This study identifies, by calculation, the pressure required for the lattice parameter a of Mg2Zn3O5 (I-4m2) to equal 3.249 Å within 0.001 Å. All runs use MACE-MPA-0+D3(BJ) as implemented in MACE. The settings considered here are limited to 0, 3, 6 and 12 GPa.

At 0 GPa, the first run returns 3.267 Å.

The present value is too high. Because pressure usually shortens the lattice parameters, the appropriate next setting is 3 GPa, and this yields 3.256 Å.

A straight line through the last two runs reaches the target at approximately 4.9 GPa. The nearest available setting, 6 GPa, gives 3.249 Å.

As this matches 3.249 Å within the tolerance, the procedure is complete after three runs.